Finding a given formation energy among crystals that contain lead

Calculations with PBE in VASP are used, one candidate at a time, to find which of 9 crystals that contain lead reaches a formation energy of −0.400 eV/atom, allowing 0.100 eV/atom. Already known for all of them, the mean atomic mass is shown in the following table.

```
candidate          mean atomic mass (u)
NiSnPb (I4_1/acd)                   128
SnPb2TeS2 (Immm)                    121
ZrSnPb2O6 (Pmm2)                     72
Ca3Mn4Pb4 (I-42m)                   106
TiAl2PbO6 (Imm2)                     41
LaGePb (P-6m2)                      140
Si2SnPbO8 (Pmmm)                     43
MnPbO2 (R-3m)                        74
Zr2TiPb3O9 (P3m1)                    66
```

Within crystals that contain lead, previous results suggest that a higher mean atomic mass usually comes with a higher formation energy, so the mean atomic mass serves as a guide. The crystal Si2SnPbO8 comes first, and its formation energy turns out to be −1.609 eV/atom. Since the result lies below the target, the next candidate should have a higher mean atomic mass. The crystal MnPbO2, with 74 u, gives −1.137 eV/atom. A linear estimate through the previous two points places the target at a mean atomic mass near 122 u. Of the untried candidates, SnPb2TeS2 with 121 u lies closest and comes out at −0.424 eV/atom. The result lies within the allowed deviation from the target, and this crystal ends the search.